This protocol describes a search for the biaxial strain in the (0001) plane at which the in-plane stress of Ga5In2P7 (R3m) equals 2.33 GPa within 0.20 GPa. All runs use PBE in VASP. In this protocol, the allowed settings are fixed to -1.5, -0.75, +0.75 and +1.5 %. Intermediate settings cannot be run.

We start at -1.5 % and obtain -2.49 GPa. Known from physics: more stretching needs more tensile stress. With the current value too low, the search moves to +0.75 % and obtains 1.15 GPa. A straight line through the two latest points gives about +1.48 %. We run the nearest available setting, +1.5 %, and get 2.22 GPa. With this, the target of 2.33 GPa is met within the tolerance, and the search stops.